**Biaxial strain in the (0001) plane that gives Al2Se3 (R3) the wanted volume per atom**

For Al2Se3 (R3), the volume per atom depends on the biaxial strain in the (0001) plane. This search finds the biaxial strain in the (0001) plane that gives a volume per atom of 24.6 Å³, within 0.1 Å³. The calculations are done with PBEsol in VASP. Calculations are restricted to the settings 0, +0.75, +1.5 and +2.25 %.

The first run is at 0 %. It gives 24.3 Å³. The current value is too low. It is known that stretching a crystal usually gives it more volume. The search therefore moves to +1.5 %, which gives 24.9 Å³. A linear estimate from the last two runs puts the target near +0.75 %. The closest setting that can be used is +0.75 %. It gives 24.6 Å³. The target of 24.6 Å³ is reached within the tolerance. The search stops after three runs.